The question is at which biaxial strain in the (001) plane the strain normal to the plane of Ti4CN3 (Cmmm) reaches 0.85 %, within 0.20 %. Calculations with GFN1-xTB in tblite provide the answer. Only the settings -2, -1, +1 and +2 % can be examined, as the runs are restricted to these values.

At +1 %, the initial run yields -0.83 %. Because a crystal that is stretched in a plane usually gets thinner across it, a result that is too low points to the side of the range where -2 % lies, and the run at that setting gave 1.81 %. The straight line connecting the two latest results crosses the target at about -0.9 %, and the nearest available choice, -1 %, gives 0.86 %. This lies within the tolerance, and the search ended there.